We want to know the biaxial strain in the (001) plane for which the volume per atom of GaAlN2 (P4/mmm) comes to 8.99 Å³ within 0.02 Å³. Calculations with WC, carried out in Quantum ESPRESSO 7.5, will tell us. Only -1.6, -0.8, 0, +0.8 and +1.6 % are available as settings for the runs, and any answer must be chosen from among them.

We begin with a run at +1.6 %, which gives 9.10 Å³. Since the value is too high and stretching a crystal usually gives it more volume, there is no need to test settings on the other side. The next run, at +0.8 %, produces 9.02 Å³. That moved us towards the target without reaching it, so the next run is further on, at 0 %. It gives 8.93 Å³. At this point the search stops without success: the settings 0 % and +0.8 % are adjacent, their results bracket the target of 8.99 Å³, and both lie outside the tolerance. The nearest result belongs to +0.8 % and is 9.02 Å³. A straight line through the two points crosses the target near +0.53 %.